The aim is to find, among 13 crystals of space group R3m, one with an elastic constant C44 of 122.6 GPa, within a tolerance of 5.0 GPa. The calculations use PET-OMat-S in UPET and are done one candidate at a time. Earlier calculations provide the volume per atom for all candidates. They are collected here.

```
candidate    volume per atom (Å³)
InNi2BiSb2                   22.1
CaSiGe                       23.5
Ga4InSb3P2                   27.4
Y5Ga2N7                      16.6
Ni4CuAgSn2                   14.2
CoNiPdIrSi8                  14.4
ScPb3B3                      23.3
LiInS2                       23.4
ZrHf6C4N3                    12.2
Mn2TeS                       26.4
Cd2TeSe                      33.1
Cd5Hg2TeS6                   27.7
TiMoHN                        9.3
```

For crystals of space group R3m, earlier results suggest that a larger volume per atom usually comes with a lower elastic constant C44, and the search follows this.

First we calculate ScPb3B3, which gives 4.0 GPa. Since the value falls short of the target, TiMoHN was taken next because of its smaller volume per atom of 9.3 Å³. The result is 120.2 GPa. The search therefore ends with this crystal.